**Screening of crystals of two elements for a target effective hole mass**

Using VASP and r2SCAN+rVV10, the effective hole mass of 11 crystals of two elements is calculated one candidate at a time until a value of 2.773 mₑ within 0.070 mₑ is found. The band gap of each candidate is known from earlier calculations and is listed below.

| candidate | structure | band gap (eV) |
|---|---|---|
| MgTe | zinc blende | 3.09 |
| Si5Sn | P2_1/m | 0.34 |
| HgSe | Pnma | 1.11 |
| Te2C | Pa-3 | 1.39 |
| CrCl3 | R-3 | 2.35 |
| Si3Ge | P-4m2 | 0.51 |
| SiGe | Cm | 0.64 |
| HgBr | I4/mmm | 2.10 |
| PtS2 | P6_3mc | 1.07 |
| MoSe2 | P6_3/mmc | 0.98 |
| Si11Ge3 | Imm2 | 0.63 |

Among crystals of two elements, a larger band gap has mostly gone with a larger effective hole mass in earlier results. The choice of candidate is guided by this. For Si11Ge3, the first candidate, an effective hole mass of 0.199 mₑ is obtained. With the result too low, CrCl3 is calculated next, as its band gap of 2.35 eV is larger. The value obtained is 2.768 mₑ. The crystal sought is thereby found, and no further candidates are examined.